Matching a target volume per atom in Mg2ZnO3 (P-3m1) through the biaxial strain in the (0001) plane

At what biaxial strain in the (0001) plane does Mg2ZnO3 (P-3m1) get a volume per atom of 9.49 Å³, within 0.02 Å³? Calculations with rigid-ion Morse in LAMMPS 22 Jul 2025 answer that. As for the grid, it covers 0, +1, +2 and +3 % and nothing in between, since no other settings could be run.

The first run, at 0 %, gives 9.37 Å³. The value so far is too low. Since stretching a crystal usually gives it more volume, the next setting to try is +1 %, which gave 9.49 Å³. Close enough: the result is within tolerance, and two runs were needed in total.